This section determines the biaxial strain in the (001) plane at which the volume per atom of Ge3Sn2 (Cm) reaches 27.54 Å³, within 0.03 Å³. The answer is obtained from GFN1-xTB calculations in tblite. The available runs are restricted to the settings 0, +0.75, +1.5 and +2.25 %.

The first run, at 0 %, gives 27.35 Å³. It is known that stretching a crystal usually gives it more volume. With the present value too low, the appropriate next setting is +0.75 %, and it gives 27.54 Å³. The value is within the tolerance of the target, so the search stops here, after two runs in total.